Finding the strain along [1-100] under uniaxial stress that gives GaInAsN (P3m1) the wanted Fermi velocity

The question for GaInAsN (P3m1) is which strain along [1-100] under uniaxial stress puts its Fermi velocity at 3.98 ×10⁵ m/s, allowing 0.02 ×10⁵ m/s either way. We find out with revTPSS calculations in VASP 6.6.1. The geometries were not relaxed in this step, but earlier with PBEsol. Only the settings 0, +1.2, +2.4 and +3.6 % were available for the calculations.

Starting with +1.2 %, we get 4.27 ×10⁵ m/s. Since the value is too high and one run leaves the direction open, we add a run at +2.4 %, giving 4.04 ×10⁵ m/s. The step helped but fell short, so we push on to +3.6 %. The result is 3.99 ×10⁵ m/s. The result is within the tolerance, so the search is complete after three runs in total.

The table below lists all the runs described above, in the order in which they were made.

| strain (%) | mean Fermi velocity (×10⁵ m/s) |
|---|---|
| 1.2 | 4.27 |
| 2.4 | 4.04 |
| 3.6 | 3.99 |